Using MACE 0.3.16 with MACE-MPA-0, a series of runs is made to locate the thickness of a film with (11-20) faces at which the mean nearest-neighbour distance of LiPt (WC type) matches 2.6302 Å to within 0.0010 Å. Calculations can be run only at the following settings: 4.1, 5.5, 6.9 and 8.3 Å.

A first calculation at 6.9 Å returns 2.6237 Å. Too low so far. A second run, needed to establish the direction, is made at 8.3 Å and returns 2.6195 Å. The step took the value away from the target, and so 5.5 Å, on the other side, is tried next. It gives 2.6300 Å. With this the target of 2.6302 Å is met to within tolerance, and no further runs are needed.